For Ta3V3GaGe (R3), we search for the pressure that brings the lattice parameter c to 8.389 Å, within 0.010 Å. Each run uses PBEsol in VASP. Only the settings 0, 5, 10 and 20 GPa are available for a run, and the search stays within them.

The first run, at 0 GPa, gives 8.453 Å. At this point the value is too high. The next run uses 10 GPa, because pressure usually shortens the lattice parameters, and it gives 8.340 Å. A linear estimate gives about 5.7 GPa. Since 5 GPa is the nearest available setting, we run it and get 8.395 Å. The search ends here, since the result matches 8.389 Å within the tolerance.

The following table collects all the runs from this section in the order of calculation.

| pressure (GPa) | c (Å) |
|---|---|
| 0 | 8.453 |
| 10 | 8.340 |
| 5 | 8.395 |